### A search among crystals that contain nickel for a given Fermi velocity

The following question is considered: which of 14 crystals that contain nickel has a Fermi velocity of 8.024 ×10⁵ m/s, within 0.200 ×10⁵ m/s? The Fermi velocity is obtained with PBE in VASP 6.6.1, one candidate after another. The volume per atom of each candidate is known from earlier calculations and is listed in the table below.

| candidate | structure | volume per atom (Å³) |
|---|---|---|
| TiAl2Ni | Heusler | 14.188 |
| Mg2NiAu | P4/mmm | 16.116 |
| AlGaNi2 | Heusler | 12.241 |
| Al2NiPt | Pmmm | 13.429 |
| NiAg2Pt | P3m1 | 15.578 |
| NiRu | P-3m1 | 12.558 |
| Ni3Cu | I4/mmm | 11.124 |
| CoNiPt2 | Pmmm | 13.439 |
| Mn2CoNi | P4/mmm | 12.124 |
| NiPtSn2 | P-3m1 | 19.194 |
| FeCo2Ni | C2/m | 11.098 |
| In2NiSn | P4/mmm | 21.379 |
| NiCu2Pt | I4/mmm | 12.690 |
| AlCoNi | I4mm | 11.622 |

In earlier results for crystals that contain nickel, the Fermi velocity mostly rises with the volume per atom, a larger volume per atom going with a higher Fermi velocity. This trend guides the selection.

The calculation is first performed for Mg2NiAu, yielding a Fermi velocity of 6.763 ×10⁵ m/s.

A crystal with a larger volume per atom is needed because the last value is too low. The choice falls on NiPtSn2 (volume per atom 19.194 Å³), which gives 7.962 ×10⁵ m/s.

The target of 8.024 ×10⁵ m/s is met within the tolerance, and the search among the crystals ends here.